Sought: the biaxial strain in its plane that gives GaS (single layer) a film height of 4.701 Å, within 0.010 Å. All runs were made with PBEsol in ABINIT 10.8.3. No settings other than -3, -1.5, 0, +1.5 and +3 % were considered in the calculations.

A first run is made at −1.5 %. It gives 4.664 Å. The result lies below the target. To find the direction, a second run is performed at +1.5 %, which yields 4.538 Å. The target is estimated at about −2.4 % by a straight line through the two latest runs. The nearest setting that can be used is −3 %, and it gives 4.704 Å. The deviation from the target is within the tolerance. The search was therefore closed.